# Search of crystals that contain iridium for a crystal of given formation energy

Which of 14 crystals that contain iridium has a formation energy of -2.17 eV/atom, within 0.08 eV/atom? I calculate the formation energy one candidate at a time with PBE+U in VASP.

Known values of the mean atomic mass for the candidates:

| candidate | structure | mean atomic mass (u) |
|---|---|---|
| MgNi3Ir4O12 | Im-3 | 58 |
| Sr5Fe2IrO10 | I4/mmm | 50 |
| Eu3In4Ir4 | I-43m | 153 |
| Nd8GdIr6 | R-3 | 164 |
| Ba3MnIr2O9 | P6_3/mmc | 66 |
| Gd2Tb6Ir5C12 | C2/m | 95 |
| Sr3NiIrO6 | R-3c | 55 |
| NaFe3Ir4O12 | Immm | 58 |
| Ba6Mn5IrO18 | P3m1 | 53 |
| Sr3FeIr2O9 | Cmcm | 56 |
| Eu3Ir4Ge4 | I-43m | 138 |
| Eu2Al3Ir | P6_3/mmc | 96 |
| Gd2Al9Ir3 | Cmcm | 81 |
| Gd4Ni6IrSi6 | Im-3m | 79 |

For crystals that contain iridium, earlier results show mean atomic mass and formation energy mostly rising together: a higher mean atomic mass usually means a higher formation energy. I pick candidates accordingly.

The search begins with Sr3NiIrO6, with a formation energy of -2.29 eV/atom.

That is too low, so I turn to a crystal with a higher mean atomic mass: MgNi3Ir4O12, at 58 u. It gives -1.19 eV/atom.

The result is above the target. Next is Sr3FeIr2O9, whose mean atomic mass is lower at 56 u. It gives -2.15 eV/atom.

This crystal fits the requirement. Search complete.